**Films with (100) faces that contain vanadium: search for a set surface energy**

This search looked for a crystal among 9 films with (100) faces that contain vanadium whose surface energy came to 2.143 J/m² within 0.070 J/m², calculating each candidate in turn with PBEsol in Quantum ESPRESSO 7.5. Values of the mean nearest-neighbour distance, taken from earlier calculations, were available for all candidates and are listed below.

\begin{tabular}{lrrr}
\hline
candidate & crystal structure & film & mean nearest-neighbour distance (Å) \\
\hline
TiVSi3Ge(100) & C2 & 6.2 Å & 2.4881 \\
Na3VO4(100) & I-42m & 5.0 Å & 1.8821 \\
LaYV2O8(100) & I-4m2 & 3.6 Å & 1.8077 \\
Ti5VN6(100) & C2/m & 6.3 Å & 2.0266 \\
VRuO4(100) & Cmmm & 13.0 Å & 1.8834 \\
TaVO4(100) & Cmmm & 9.8 Å & 1.9147 \\
VWMoSi6(100) & Fmm2 & 9.0 Å & 2.5209 \\
NbVN2(100) & Imm2 & 5.7 Å & 2.0073 \\
HfVO4(100) & P-42\_1m & 9.3 Å & 1.8788 \\
\hline
\end{tabular}

In earlier results for films with (100) faces that contain vanadium, those with a larger mean nearest-neighbour distance had mostly shown a higher surface energy. The candidates were selected on this basis. Calculation began with NbVN2(100), whose surface energy came out at 3.223 J/m². A result that high called for a smaller mean nearest-neighbour distance. The next candidate, LaYV2O8(100), with a mean nearest-neighbour distance of 1.8077 Å, gave 0.573 J/m². A linear estimate from the last two results placed the target near a mean nearest-neighbour distance of 1.9260 Å. The closest remaining candidate was TaVO4(100), at 1.9147 Å, which gave 1.163 J/m². The search was stopped at this point. Judged by the results and by the rule behind the search, the crystal sought should have had a mean nearest-neighbour distance from 1.9147 Å to 2.0073 Å. None of the untried candidates lay within these bounds. The closest value recorded, 1.163 J/m², belonged to TaVO4(100).